Searching films that contain indium for a given electron affinity

Among 15 films that contain indium, I searched for an electron affinity of 3.67 eV within 0.05 eV, running optB88-vdW in SIESTA for one candidate at a time. The structures had been relaxed with PBEsol beforehand.

The band gap of each candidate is known from earlier calculations:

```
candidate          crystal structure                    film  band gap (eV)
InAgO2(11-20)                   R-3m                   9.9 Å          0.507
GaIn3N4(010)                      Cm                   6.9 Å          0.747
VInC2(10-10)                  P6_3mc                   5.9 Å          0.251
AlIn2As3(100)                  I-4m2                   4.2 Å          1.634
AlGa2In2P5(010)                 Imm2                   4.0 Å          1.695
AlGa3In2N6(10-10)               P31m                  14.8 Å          1.328
GaIn2As3(100)                  I-4m2                   4.2 Å          1.236
Ga2InP3(010)                    Imm2                   5.9 Å          0.237
GaIn2P3(11-20)                  P3m1                   6.1 Å          0.586
InN(110)                 zinc blende                   7.1 Å          0.680
Al2InB3N6(11-20)                   –  9 Å, In at the surface          0.795
InBiS3(010)                   P2_1/m                   7.7 Å          1.751
GaInSbP(11-20)                   R3m                   8.4 Å          0.902
GaInSbAs(11-20)                 P3m1                   4.3 Å          1.534
GaIn4P5(100)                    Imm2                   4.1 Å          1.773
```

Among films that contain indium, a larger band gap has mostly gone with a smaller electron affinity in earlier results, so the search uses that.

1. GaIn2As3(100) first: 3.91 eV.
2. The result is too high. GaInSbAs(11-20), whose band gap is 1.534 eV and so larger, gives 3.69 eV.

This crystal meets the target within the tolerance. Total: two runs.